This section describes a search for the strain along [100] under uniaxial stress that brings the uniaxial stress of Si3Ge (P2/m) to -0.70 GPa, within 0.20 GPa. All runs use Tersoff in LAMMPS 22 Jul 2025. Runs can be carried out at -1, -0.5, +0.5 and +1 % only.

The first run, at +0.5 %, gives 0.82 GPa.
At this stage the result is too high. It is known that more stretching needs more tensile stress. The search therefore moves to -1 %, where the calculated value is -1.66 GPa.
A straight line through the last two runs reaches the target at about -0.42 %. The nearest available setting is -0.5 %, which gives -0.83 GPa.
The result matches the target within the tolerance, and the workflow stops after three runs.

The following table records every run described above, in the order of execution.

| strain (%) | uniaxial stress (GPa) |
|---|---|
| 0.5 | 0.82 |
| -1 | -1.66 |
| -0.5 | -0.83 |